This part of the work searches over biaxial strain in the (100) plane for BiSbS3 (C2) until its volume per atom matches 28.6 Å³ to within 0.1 Å³, using PBE calculations in CP2K. The available settings are 0, +1.2, +2.4 and +3.6 %, and nothing in between can be run.

Starting from 0 %, we get 27.7 Å³. So far the result is too low. Since stretching a crystal usually gives it more volume, we moved to +1.2 % next, and that gave 28.1 Å³.

From the last two points, a straight line hits the target at roughly +2.7 %. The closest setting on offer is +2.4 %, with a result of 28.6 Å³. That result falls inside the tolerance, which completes the search.